# Screening crystals that contain ruthenium by Grüneisen parameter

Among 13 crystals that contain ruthenium, I want one whose Grüneisen parameter is 1.664, within 0.030. I run PBEsol in VASP, one candidate after another. I start from the formation energies calculated earlier for each candidate.

| candidate | formation energy (eV/atom) |
|---|---|
| RuSe2 (Pnnm) | −0.4613 |
| Ti4BeRu3 (Im-3m) | −0.5767 |
| TaCo2Ru (P4/mmm) | −0.2306 |
| NbRuSi (half-Heusler) | −0.3278 |
| RuWGe2 (Heusler) | 0.1336 |
| TiTaRuW (F-43m) | −0.1278 |
| In2Ru (Fddd) | 0.0313 |
| Al3Rh2Ru (P-3m1) | −0.9921 |
| GaRu (CsCl type) | −0.3047 |
| CuRu (P4/mmm) | 0.3992 |
| Ti2RuMo (P4/mmm) | −0.4181 |
| RuSe2 (Pa-3) | −0.4868 |
| Ru2Si (P-62m) | −0.3281 |

I rely on a trend seen in earlier results for crystals that contain ruthenium: a higher formation energy usually means a larger Grüneisen parameter.

Starting with Ti4BeRu3: 1.605. Too low a result was obtained, and the next candidate, RuSe2 (Pnnm), was picked for its higher formation energy of −0.4613 eV/atom. Its result is 1.483. The rule of thumb fails for RuSe2 (Pnnm): its result moved away from the target. The formation energy alone is not enough. I continue. Since the result is too low, the next candidate has a higher formation energy. We choose Ru2Si (−0.3281 eV/atom) and obtain 2.015. Linear estimate: the target lies near a formation energy of −0.4160 eV/atom. The closest remaining candidate is Ti2RuMo (−0.4181 eV/atom), which gives 1.648. That matches 1.664, so the search ends here.